### Search of crystals that contain sodium for a set value of minimum direct gap

This section records a search among 13 crystals that contain sodium for one with a minimum direct gap of 3.51 eV, with a tolerance of 0.10 eV. Candidates are calculated one after another with r2SCAN using VASP 6.6.1. Each structure had first been relaxed with PBEsol. The search is guided by the mean atomic mass, known for all candidates and given below.

| candidate | structure | mean atomic mass (u) |
|---|---|---|
| CsNaPb2Br6 | P4/mmm | 105.0 |
| Na2NbAsO6 | R32 | 31.0 |
| Na4I2O | I4/mmm | 51.7 |
| Na2TaNbO6 | R-3 | 41.6 |
| Na2CdSnS4 | I-42m | 50.7 |
| NaScZr2O6 | I-42m | 34.6 |
| Na2La2Ti3O10 | I4/mmm | 36.9 |
| Na3ScF6 | P2_1/c | 22.8 |
| NaCo2AgO4 | C2/m | 39.1 |
| NaInSe2 | R-3m | 73.9 |
| NaZr2InO6 | P4/mmm | 41.6 |
| NaGeNO | Pca2_1 | 31.4 |
| NaLaMg4Sb4 | P2/m | 74.6 |

Earlier results for crystals that contain sodium show that those with a higher mean atomic mass mostly have a smaller minimum direct gap. This trend, which holds for crystals that contain sodium, guides the choice of candidates. First, Na2TaNbO6 is calculated, giving a minimum direct gap of 2.79 eV. That falls short, so the next candidate is NaGeNO, with a lower mean atomic mass of 31.4 u. The calculation gives 3.50 eV. The crystal sought has therefore been found, after two runs.